We want to find the biaxial strain in the (001) plane at which HfNiSn (half-Heusler) has a volume per atom of 18.40 Å³, to within 0.05 Å³, using PBEsol in Quantum ESPRESSO. Only the settings 0, +1.2, +2.4 and +3.6 % are available for runs, so the search is limited to these.

A first run at +2.4 % comes out at 19.06 Å³.

Our current value is too high. Physics points the way here: stretching a crystal usually gives it more volume. Following that, we moved to +1.2 % and obtained 18.73 Å³.

The linear estimate from the last two runs is about 0.0 %. The closest setting we can use is 0 %, which yields 18.42 Å³.

This meets the tolerance, and the search is finished.